Searching crystals that contain titanium for a target density

The aim is to find, among 9 crystals that contain titanium, one with a density of 7.8 g/cm³ to within 0.2 g/cm³. I compute the density for one candidate at a time using SCAN in VASP. The following table lists the mean atomic mass of all candidates, which is known beforehand.

```
candidate,structure,mean atomic mass (u)
ZrTiPb2O6,P4mm,64.95
Ti2NiPtSi2,Pmn2_1,67.61
BaTi2SnO6,P4/mmm,44.78
HfTi,P-3m1,113.18
Ba2ZrTiO6,Fm-3m,50.97
Sr2TiSnO6,Fm-3m,43.78
TiTaNbCo9,P4mm,71.01
HfTiO4,P-4m2,48.39
Ti2SiGe,Pmma,49.11
```

For crystals that contain titanium, earlier results indicate that the density is mostly higher where the mean atomic mass is higher. This guides my choice. I start with Ti2NiPtSi2, whose density comes out as 8.2 g/cm³. The result exceeds the target. I therefore choose ZrTiPb2O6, whose mean atomic mass is lower at 64.95 u, and obtain 7.9 g/cm³. The calculation for ZrTiPb2O6 gives 7.9 g/cm³ and thus meets the target. In total, I needed two runs.